Adjustment of biaxial strain in the (0001) plane to reach a set minimum direct gap for Lu4Ti3O12 (R-3)

This search determined the biaxial strain in the (0001) plane at which the minimum direct gap of Lu4Ti3O12 (R-3) equalled 3.291 eV within 0.020 eV, using r2SCAN in VASP 6.6.1. At no setting other than -3, -2, -1 and 0 % was a run possible.

The search began at 0 %, where the calculation gave 3.126 eV. The value from the first run was too low, and that run had already used a setting at the limit of the range. This left settings on one side only. The run with -2 % gave 3.489 eV. From the last two runs, a linear estimate placed the target at roughly -0.9 %. The nearest setting available was -1 %, which gave 3.304 eV. The target of 3.291 eV was thereby met within the tolerance, and the search ended after three runs.